**In3AsP2 (P3m1): minimum direct gap controlled by biaxial strain in the (0001) plane**

Question: at which biaxial strain in the (0001) plane does the minimum direct gap of In3AsP2 (P3m1) reach 0.809 eV, within 0.007 eV? Calculations with G0W0@PBE in ABINIT answer it. Structures had been relaxed with LDA before these calculations. The accessible settings are limited to -1.5, -0.75, 0, +0.75 and +1.5 %.

The first run, at 0 %, gives 0.840 eV. Too high. With one run the direction is unknown, so a second run is made at +1.5 %. It gives 0.708 eV. The target lies between the results at 0 % and +1.5 %, so the next run is at +0.75 %. It gives 0.812 eV. The target 0.809 eV is met within the tolerance, and the search ends. Exactly 0.809 eV would lie at about +0.772 %, by interpolation between runs.